Among 12 crystals of three elements, the one with an effective electron mass of 0.258 mₑ is to be found, to within 0.020 mₑ. The candidates are calculated one at a time in VASP with LDA. The structures were not relaxed in these calculations. They had already been relaxed with PBE. From earlier calculations, the band gap is already available for every candidate. These values are shown below.

| candidate | band gap (eV) |
|---|---|
| CsS2O6 (R-3m) | 0.72 |
| SiSn3O8 (Immm) | 1.17 |
| LaScO3 (P6_3/mmc) | 3.13 |
| Mg4CBr4 (I4/mmm) | 0.81 |
| Al3GaO6 (Cm) | 3.44 |
| YAl3O6 (C2/m) | 4.27 |
| LiBiO3 (C2/c) | 0.88 |
| Ge3Se2O4 (C2) | 0.86 |
| AlGaO3 (R-3) | 3.70 |
| In2SiO5 (Pnma) | 1.96 |
| HfGeO4 (Pmmn) | 1.60 |
| Y3In2N5 (Immm) | 1.37 |

Among crystals of three elements, a larger band gap has mostly been found together with a larger effective electron mass in earlier results. The search is guided by this rule. First, Al3GaO6 is calculated, and a value of 0.357 mₑ is found. The value is too high. The next candidate is therefore LaScO3, whose band gap of 3.13 eV is smaller, and 1.005 mₑ is found for it. The result for LaScO3 has moved away from the target, against the rule of thumb. So band gap is not all that counts, and the search is continued. A smaller band gap should bring the value down, so CsS2O6 is chosen, with 0.72 eV. Its result is 0.257 mₑ. The target of 0.258 mₑ is met by CsS2O6, for which 0.257 mₑ is obtained. In total, three runs were needed.